# The strain along [100] under uniaxial stress that gives SrHfO3 (I4/mcm) a chosen volume per atom

Here, PBE calculations in VASP 6.6.1 locate the strain along [100] under uniaxial stress that gives SrHfO3 (I4/mcm) a volume per atom of 14.067 Å³ to within 0.008 Å³. Only the settings 0, +0.75, +1.5 and +2.25 % are available for this search.

Starting at +1.5 %, the calculation gives 14.012 Å³.

The current value is too low. It is known that stretching a crystal usually gives it more volume. This points the search to +2.25 %, and the run there gives 14.069 Å³.

With this result inside the tolerance, the search concludes after two runs.